## A target longitudinal speed of sound among crystals of space group Im-3m

Target: a longitudinal speed of sound of 5.834 km/s, within 0.100 km/s, among 10 crystals of space group Im-3m. Each candidate is calculated with PET-OMAD-S in UPET, one after the other. For each candidate, the mean nearest-neighbour distance is already known from earlier calculations:

| candidate | mean nearest-neighbour distance (Å) |
|---|---|
| Sc3AlIr4 | 2.7167 |
| AlRu4Ge3 | 2.5843 |
| Ti4FeRe3 | 2.6416 |
| Ru3OsSi4 | 2.5254 |
| Ti4Fe3Re | 2.5707 |
| Nb7Au | 2.8250 |
| SrCa3Pb12 | 3.4240 |
| Al4CoOs3 | 2.5642 |
| Y3ScAg4 | 3.0612 |
| Al4Co3Ru | 2.4826 |

The choice of candidate follows a trend from earlier results for crystals of space group Im-3m: where the mean nearest-neighbour distance is larger, the longitudinal speed of sound is mostly lower.

1. First calculated is Ti4Fe3Re. Its longitudinal speed of sound comes out as 5.963 km/s.
2. With the value too high, AlRu4Ge3 follows, with a larger mean nearest-neighbour distance of 2.5843 Å. It yields 5.769 km/s.

With this value inside the tolerance, the crystal is the one sought, and the workflow finishes after two runs.